This search runs through 11 single layers one by one. It stops at an effective hole mass of 2.851 mₑ, within 0.080 mₑ. All calculations use r2SCAN+rVV10 in VASP 6.6.1. The geometries are PBEsol-relaxed. The table lists the minimum direct gap for each candidate. The values come from earlier calculations.

\begin{tabular}{lr}
\hline
candidate & minimum direct gap (eV) \\
\hline
BiSbS3 & 1.48 \\
GaTe & 2.45 \\
Mo3TeS5 & 1.81 \\
GeTe & 0.78 \\
GeS & 1.68 \\
ZrHf2S6 & 1.57 \\
BiSbSe3 & 1.27 \\
ZrSnS4 & 1.83 \\
GaSe & 2.70 \\
BiSbTe3 & 1.20 \\
ZrSn2S6 & 1.79 \\
\hline
\end{tabular}

Earlier results cover single layers. In these, the effective hole mass is mostly larger where the minimum direct gap is larger. The search uses this as a guide. The first candidate is BiSbSe3. Its effective hole mass comes out at 0.646 mₑ. The result falls short of the target. So the search moves to a larger minimum direct gap, picking GaSe (2.70 eV). The result is 2.886 mₑ. This is the crystal sought. The search ends after two runs.